This search determined the biaxial strain in the (001) plane at which the volume per atom of CoWP (Pnma) equalled 12.066 Å³ within 0.030 Å³, using PBE in GPAW. Calculations could be carried out only at -2.4, -1.2, 0, +1.2 and +2.4 %.

Starting at 0 %, the calculation returned 12.249 Å³. The result up to this point was too high. Because stretching a crystal usually gives it more volume, the setting was changed to −1.2 %. This gave 12.080 Å³. This lay within the tolerance, and no further settings were tried.